**Which pressure gives CdS (wurtzite) the wanted c-axis lattice thermal conductivity at 300 K**

This entry looks for the pressure at which CdS (wurtzite) has a c-axis lattice thermal conductivity at 300 K of 11.3 W/(m K), within 0.3 W/(m K). The runs use PBEsol in Quantum ESPRESSO. The choice of setting is limited to 0, 1, 2 and 4 GPa.

The first run, at 0 GPa, gives 14.4 W/(m K). The search began at the end of the range. That first value was too high. So the remaining settings all lie on one side. Next comes 2 GPa, which gives 11.4 W/(m K). The search ends here, after two runs. The result is within the tolerance.